### Finding the right pressure for the lattice parameter c of HfTaNb2C4 (Cmmm)

In this part we want to find the pressure at which the lattice parameter c of HfTaNb2C4 (Cmmm) reaches 3.1880 Å, within 0.0007 Å. To answer this we ran calculations with MACE-MPA-0 in MACE. Our choice was restricted to the settings we could actually run, which were 0, 1.5, 3 and 4.5 GPa.

We started at 0 GPa and got 3.1932 Å.
Since pressure usually shortens the lattice parameters and our value was too high, it made sense to try 1.5 GPa next. That run gave 3.1884 Å.
That lies within the tolerance of the target, so no more runs are needed.